# Determination of the share of Zn replaced by Cd at which ZnS (zinc blende) attains a specified density

At what share of Zn replaced by Cd does the density of ZnS (zinc blende) reach 4.3 g/cm³, within 0.1 g/cm³? Calculations with AM05 in SIESTA are used to answer this. Only the settings 0, 25, 50, 75 and 100 % may be used for the runs.

The first calculation, at 75 %, yields 4.7 g/cm³. The value exceeds the target. As one run does not reveal the direction, 25 % is tried next, giving 4.3 g/cm³. The result meets the target within the tolerance, and the search stops here, after two runs.